At which biaxial strain in the (111) plane does the birefringence of Mg2OsH6 (Fm-3m) reach 0.0032, within 0.0010? Calculations with PBEsol in VASP answer this. Calculations are available only at -1.5, 0, +1.5 and +3 %.

The first run, at 0 %, gives 0.0000. This is too low. One run does not show which way to go. A second run is made at +3 %. It gives -0.0147.

The target lies in the other direction. The next run is made at -1.5 %. It gives 0.0070. The search ended without a suitable setting. The settings -1.5 % and 0 % are neighbours, and the target lies between their results. Neither result is within the tolerance. The closest is 0 %, with 0.0000. Linear interpolation places the target of 0.0032 at about -0.7 %.